In this exercise we look for the biaxial strain in the (100) plane at which RuSn2 (I4/mcm) has a volume per atom of 19.75 Å³, within 0.04 Å³. The calculations are done with r2SCAN in the unnamed plane-wave code. Only the settings -1.6, -0.8, 0, +0.8 and +1.6 % are open to calculation, so the search proceeds over this list alone.

At 0 %, the starting point, the result is 19.57 Å³. So far the value is too low. Since stretching a crystal usually gives it more volume, the next setting should lie on the side that corrects this, and we therefore try +0.8 %, which gives 19.76 Å³. The result lies within the tolerance, and the search for 19.75 Å³ is complete after two runs. Interpolation between the calculated points puts the setting for exactly 19.75 Å³ at roughly +0.758 %.